Take InSe (R3m). Which share of Se replaced by Pd gives it a distance to the site's neighbours of 2.7181 Å, to within 0.0020 Å? We'll find out by running rVV10 in the unnamed code. Runs are possible at 0, 7.14, 12.5 and 25 %. That's the full list.

We start at 7.14 %. That gives 2.7107 Å. We're below the target. Which way to move? One run can't say. So we try 25 %, and get 2.7464 Å. The straight line through the last two results reaches the target near 10.8 %. So next is 12.5 %, the closest we have. That gives 2.7185 Å. That is inside the tolerance. We end the search after three runs.